**The band gap of W4Te3Se5 (P3m1) as a function of biaxial strain in the (0001) plane: locating a target value**

The aim here is to find the biaxial strain in the (0001) plane at which the band gap of W4Te3Se5 (P3m1) comes to 1.74 eV, within 0.01 eV. Each step is a PBE0@PBE calculation run in GPAW 26.7.0. Note for reference: the atomic positions and cells were relaxed with PBE+D3(BJ) before these calculations were run. Calculations are available only at -3.6, -2.4, -1.2 and 0 %, so the answer has to be one of these settings.

We begin at 0 % and obtain 1.61 eV. Too low at the outermost setting: the remaining candidates all lie on one side. Moving to -2.4 %, we obtain 1.69 eV. A straight line through the last two runs reaches the target at about -3.9 %. The nearest available setting is -3.6 %, which gives 1.74 eV. That is close enough to 1.74 eV, and the search stops after three runs.